Finding the pressure that gives Ca2TaBiO6 (I4/m) the wanted lattice parameter c

This search looks for the pressure that brings the lattice parameter c of Ca2TaBiO6 (I4/m) to 8.277 Å, within 0.008 Å, using LDA in the unnamed plane-wave code. Runs are possible only at 0, 2, 4 and 8 GPa.

At 2 GPa the result is 8.319 Å. Current result too high, and pressure usually shortens the lattice parameters, so the search moves to 4 GPa. Result: 8.299 Å. A straight line through the last two runs reaches the target at about 6.2 GPa. The nearest available setting is 8 GPa, which gives 8.260 Å. No setting meets the target of 8.277 Å. The results of 4 GPa and 8 GPa, neighbouring settings, lie on either side of it, but neither is within the tolerance. Closest is 8 GPa, with 8.260 Å. A straight line between the two results reaches 8.277 Å at about 6.3 GPa.